Volume per atom of GeSiC2 (P-4m2) as a function of share of Si replaced by Sn

Search for the share of Si replaced by Sn that brings the volume per atom of GeSiC2 (P-4m2) to 12.6 Å³, within 0.1 Å³. The values are calculated with PET-OMat-S in UPET. The set of possible settings is fixed. It consists of 0, 25, 50, 75 and 100 %.

A first calculation at 0 % yields 11.3 Å³. A value that is too low at an end setting leaves one direction open. The search takes that direction. 50 % gives 12.7 Å³. The result is close enough to the target 12.6 Å³. No further run is needed. The runs, interpolated, place exactly 12.6 Å³ near 46.4 %.